Crystals that contain cobalt: which one has the wanted elastic constant C11

Among 10 crystals that contain cobalt, one with an elastic constant C11 of 326.72 GPa is sought, within 9.00 GPa. The candidates are calculated one by one with MACE-MPA-0 in MACE 0.3.16.

The table below lists the volume per atom of each candidate. These values come from earlier calculations.

```
candidate          volume per atom (Å³)
TaCo4Mo (F-43m)                    12.4
Zn4CdCoAu2 (R-3m)                  15.5
Co3Ni4Cu (P3m1)                    11.1
Al2GaCo2 (P3m1)                    13.7
La2CoNiTe6 (R-3)                   26.5
In3CoCu (P3m1)                     18.6
TiNbCo6 (P-6m2)                    12.1
CoPt (WC type)                     13.7
MgTi4CoO8 (F-43m)                  11.2
MnCo3 (P-6m2)                      10.7
```

Candidates are chosen with one trend in mind. In earlier results for crystals that contain cobalt, those with a larger volume per atom mostly show a lower elastic constant C11.

First, MgTi4CoO8 is calculated. It gives 236.34 GPa.

This is too low. So a crystal with a smaller volume per atom is next: MnCo3, with 10.7 Å³. It gives 321.45 GPa.

This crystal reaches 326.72 GPa within the tolerance. The search stops here.